Search among 13 gallium-doped crystals for a maximum gap near the Fermi level of 1.8 eV, within 0.2 eV. Each candidate is calculated separately with r2SCAN+rVV10, using the unnamed code.

For each candidate, the distance to the site's neighbours is already available from previous calculations:

| candidate | crystal structure | defect | mean distance to neighbours (Å) |
|---|---|---|---|
| Ca2SnO4 | Pbam | Ga-doped, cell of 56 atoms | 2.0560 |
| Si2Ge | P-3m1 | Ga-doped, −1.2% biaxial strain in the (0001) plane, cell of 54 atoms | 2.3741 |
| Bi2SeO2 | I4/mmm | Ga-doped, cell of 25 atoms | 1.8961 |
| Al3InAs3P | Pm | Ga-doped, cell of 32 atoms | 2.4377 |
| YScSi2O7 | C2 | Ga-doped, cell of 33 atoms | 1.8187 |
| Si2Ge3Sn | Cm | Ga-doped, cell of 36 atoms | 2.4620 |
| SiC2N4 | Pn-3m | Ga-doped, cell of 56 atoms | 1.6811 |
| AgBC4N4 | P-43m | Ga-doped, cell of 40 atoms | 1.9443 |
| AlAgO2 | Pna2_1 | Ga-doped, cell of 32 atoms | 1.8311 |
| Mg3Zn2CdO6 | P31m | Ga-doped, cell of 36 atoms | 1.8630 |
| Ge3SnSe3S | Pm | Ga-doped, cell of 32 atoms | 2.4631 |
| Si3PbC4 | P3m1 | Ga-doped, cell of 32 atoms | 2.0012 |
| Al2PbO4 | Ama2 | Ga-doped, cell of 42 atoms | 1.8316 |

Among gallium-doped crystals, a larger distance to the site's neighbours has mostly gone with a smaller maximum gap near the Fermi level in earlier results. The search uses this as a guide.

For Ga-doped Ca2SnO4, the first candidate, the calculated maximum gap near the Fermi level is 3.5 eV. The value is above the target. The next candidate, Ga-doped Al3InAs3P, has a larger distance to the site's neighbours of 2.4377 Å and yields 1.7 eV. This crystal meets the target 1.8 eV within the tolerance, so it is the one sought. The search ends after two runs.